Let's find which of 14 crystals with the Heusler structure reaches a net spin moment per atom of 0.94 μB, within 0.05 μB. The net spin moment per atom of each candidate comes from WC in FLEUR, one at a time. Just so it's clear, the relaxation of the structures was done earlier, with PBEsol. So before starting, here is the density of states near the Fermi level of each candidate, as found in earlier calculations.

| candidate | DOS within 0.2 eV of the Fermi level (states/eV per atom) |
|---|---|
| CoRu2Sn | 1.6 |
| AlNi2Ru | 1.5 |
| ZnCo2Ge | 0.7 |
| CrAlFe2 | 1.9 |
| MnGaCo2 | 0.5 |
| MnCo2Ge | 0.3 |
| MnCo2Si | 0.3 |
| VRh2Sn | 1.5 |
| VFe2Sn | 1.1 |
| MnNi2Sb | 0.6 |
| TaMn2Al | 0.8 |
| MnNi2Sn | 0.7 |
| VCo2Sn | 1.1 |
| Co2NiGe | 1.3 |

Among crystals with the Heusler structure, a higher density of states near the Fermi level has mostly gone with a smaller net spin moment per atom in earlier results, so we can use the density of states near the Fermi level as a guide.

The first candidate is VFe2Sn, which gives 0.22 μB. The result is below the target, so we pick a crystal with a lower density of states near the Fermi level, namely MnCo2Ge at 0.3 states/eV per atom, and get 1.25 μB. Fitting a straight line through the last two results gives a density of states near the Fermi level near 0.5 states/eV per atom. We pick MnGaCo2, at 0.5 states/eV per atom, the nearest one left, and get 1.02 μB. The linear estimate says a density of states near the Fermi level of about 0.6 states/eV per atom. The best match left is MnNi2Sb, with 0.6 states/eV per atom, and it comes out at 0.96 μB. So this crystal is the match, and the search ends after four runs.